For V2Ni (antifluorite), the question is which pressure brings the mean nearest-neighbour distance to 2.4021 Å within 0.0030 Å. Calculations with PET-OMat-S in UPET 0.3.1 were used to find out. For this part of the report, the only settings that could be modelled were 0, 3, 6 and 12 GPa.

Starting at 12 GPa gives a value of 2.3626 Å. It is known that pressure usually brings the atoms closer together. As the result up to this point was too low, this pointed towards 6 GPa, which gave 2.3872 Å. The last two runs, joined by a straight line, point to about 2.4 GPa. At 3 GPa, the closest setting to that, the value is 2.4015 Å. This is close enough to 2.4021 Å to meet the tolerance, and so the search ended.